# Search over the pressure for a target volume per atom of MgSnS2 (P4/nmm)

We searched for the pressure that brought the volume per atom of MgSnS2 (P4/nmm) to 23.6 Å³, within 0.2 Å³, using r2SCAN+rVV10 calculations performed with VASP 6.6.1. The grid of settings comprised 0, 2, 4 and 6 GPa only.

Starting at 0 GPa, we obtained 25.9 Å³. The run so far had given a value that was too high. The next setting, 2 GPa, was taken on the side indicated because pressure lowers the volume per atom. It yielded 23.7 Å³. The result met the target of 23.6 Å³ within the tolerance, so no further runs were made.